Target band gap in crystals of space group R3m that contain sulfur: a candidate search

A band gap of 2.3 eV, with a tolerance of 0.1 eV, is to be found among 14 crystals of space group R3m that contain sulfur. Each candidate is calculated separately with HSE06 in VASP 6.6.1. Geometries were taken from a previous relaxation with r2SCAN. The following table lists the mean atomic mass of the candidates, which is known beforehand.

| candidate | mean atomic mass (u) |
|---|---|
| Zn3Cd2TeS4 | 67.7 |
| Zn2HgS3 | 71.3 |
| CdGeTeS | 86.2 |
| Mg3CdSeS3 | 45.1 |
| MgZnSeS | 50.2 |
| Zn4CdSe2S3 | 62.8 |
| Zn5Te4S | 86.9 |
| IrHS2 | 64.3 |
| Mg2SeS | 39.9 |
| Sn4Se3S5 | 72.7 |
| AlCdSbS | 73.3 |
| Zn2SeS | 60.4 |
| AlCuS2 | 38.7 |
| CdPb4Te4S | 148.4 |

Since earlier results for crystals of space group R3m that contain sulfur show that a smaller band gap is mostly found together with a higher mean atomic mass, the candidates were chosen accordingly.

CdGeTeS was calculated first and gives 0.6 eV.

Too low a value is obtained, so the search moves to a lower mean atomic mass. Mg3CdSeS3, at 45.1 u, gives 3.4 eV.

The linear estimate based on the last two points gives a mean atomic mass of about 61.2 u. Among the candidates not yet calculated, Zn2SeS is closest at 60.4 u. It gives 2.6 eV.

A linear estimate from the last two results places the target near a mean atomic mass of 66.1 u. The closest remaining candidate is Zn3Cd2TeS4, at 67.7 u, which gives 0.5 eV.

Taking the last two results as a straight line, the target corresponds to a mean atomic mass of roughly 61.4 u. Zn4CdSe2S3 (62.8 u) is the nearest remaining candidate, and 2.4 eV is obtained for it.

The result lies within tolerance, so this is the crystal being searched for.